The aim here is to find the share of Pd replaced by Pt at which FePd3 (Pmmm) has a density of 13.247 g/cm³, within 0.400 g/cm³. The density was calculated with SevenNet-l3i5 in SevenNet. The setting can take only the values 0, 33.3, 50, 83.3 and 100 %, and no other values were available for the calculations.

A first run at 100 % gives 17.939 g/cm³. Because the first run was made at an extreme setting and its value came out too high, the search can move in one direction only. With 83.3 %, the result is 16.720 g/cm³.

A straight line through the last two runs reaches the target at about 36 %. The nearest available setting is 33.3 %, which gives 13.222 g/cm³. This is within the tolerance of the target, and the search ends here.

The table below lists all runs described above, in the order in which they were carried out.

| share replaced (%) | density (g/cm³) |
|---|---|
| 100 | 17.939 |
| 83.3 | 16.720 |
| 33.3 | 13.222 |